For ZnS (P6_3mc), the minimum direct gap is to be brought to 4.542 eV, within 0.020 eV, by choice of biaxial strain in the (0001) plane. Each run is a calculation with MN15 in VASP 6.6.1. The crystal structures had been relaxed with PBEsol beforehand. Runs can be carried out at 0, +1.2, +2.4 and +3.6 % and at no other setting.

At 0 %, the first run yields 4.914 eV.

The first run, made at the end of the available range, gave too high a value. This leaves the settings on one side only. Of these, +2.4 % is next, and it yields 4.702 eV.

From the last two runs, a straight line puts the target near +4.2 %. Taking the closest setting, +3.6 %, gives 4.552 eV.

This meets the target 4.542 eV within the tolerance. The search ends, having taken three runs.